We search 10 crystals of space group Pm for a shear modulus of 80.6 GPa, within 3.0 GPa. One candidate is calculated at a time, with MACE-MPA-0 in MACE.

The following table gives the known volume per atom of the candidates. All values are from earlier calculations.

\begin{tabular}{lr}
\hline
candidate & volume per atom (Å³) \\
\hline
TiNi3Si3Ge & 13.35 \\
HfTiNb4Mn2P4 & 14.65 \\
In3AsPN & 23.27 \\
Nb3Pd4WSi4 & 14.67 \\
AlGa2BSb4 & 26.75 \\
Mg4TeSe2S & 27.89 \\
PtIrRu2Si4 & 14.31 \\
Ga3In5Sb4P4 & 28.82 \\
CoNi2PtSi4 & 12.80 \\
HfSi2GeO8 & 9.51 \\
\hline
\end{tabular}

Earlier results for crystals of space group Pm show that those with a larger volume per atom mostly have a lower shear modulus. This guides the choice.

First candidate: HfSi2GeO8. Result: 146.6 GPa.

This is too high. So a crystal with a larger volume per atom is next: AlGa2BSb4, with 26.75 Å³. It gives 26.2 GPa.

Below the target, so we move to a smaller volume per atom. Nb3Pd4WSi4 has 14.67 Å³ and gives 79.8 GPa.

This crystal meets the target of 80.6 GPa. The search ends here.